**The minimum direct gap of crystals of two elements and the search for a target value**

We look among 14 crystals of two elements for one with a minimum direct gap of 6.084 eV, within 0.200 eV. The minimum direct gap is calculated with HISS in the unnamed code, one candidate after another. The crystal structures used here had been relaxed beforehand with HSE06.

The table below gives the mean atomic mass of each candidate, which is known beforehand.

<table>
<tr><th>candidate</th><th>structure</th><th>mean atomic mass (u)</th></tr>
<tr><td>TeO2</td><td>P2_12_12_1</td><td>53.2</td></tr>
<tr><td>CaF2</td><td>fluorite</td><td>26.0</td></tr>
<tr><td>Li2O</td><td>antifluorite</td><td>10.0</td></tr>
<tr><td>ZnP2</td><td>Pna2_1</td><td>42.4</td></tr>
<tr><td>ZrO2</td><td>P2_1/c</td><td>41.1</td></tr>
<tr><td>HfO2</td><td>Pca2_1</td><td>70.2</td></tr>
<tr><td>TiO2</td><td>Pbcn</td><td>26.6</td></tr>
<tr><td>GeSe2</td><td>I-42d</td><td>76.9</td></tr>
<tr><td>Pb3O4</td><td>Pbam</td><td>97.9</td></tr>
<tr><td>RuSi</td><td>P2_13</td><td>64.6</td></tr>
<tr><td>SiSe2</td><td>C222_1</td><td>62.0</td></tr>
<tr><td>GeN2</td><td>Pa-3</td><td>33.5</td></tr>
<tr><td>GeO2</td><td>P4_12_12</td><td>34.9</td></tr>
<tr><td>SiS2</td><td>C222_1</td><td>30.7</td></tr>
</table>

To guide the choice, we rely on earlier results for crystals of two elements: in these, a higher mean atomic mass is mostly found together with a smaller minimum direct gap.

Starting with TeO2, we obtain a minimum direct gap of 5.205 eV. This is too low, so the next candidate should have a lower mean atomic mass. We take ZnP2, with a mean atomic mass of 42.4 u, and obtain 2.888 eV. Here the rule of thumb fails, since ZnP2 lies further from the target than before. Other factors besides the mean atomic mass play a part, and the search continues. To raise the value, the next candidate is Li2O, with a lower mean atomic mass, namely 10.0 u. Its result is 8.248 eV. The linear estimate from the last two results is a mean atomic mass of about 23.1 u. Among the remaining crystals, CaF2, with 26.0 u, is nearest, and its value is 10.786 eV. Contrary to the rule of thumb, CaF2 takes us further from the target. The mean atomic mass evidently does not decide the matter alone, and we continue. To bring the value down, the next candidate is ZrO2, with a higher mean atomic mass, namely 41.1 u. Its result is 6.167 eV. Since the result falls within the tolerance, the search ends with this crystal.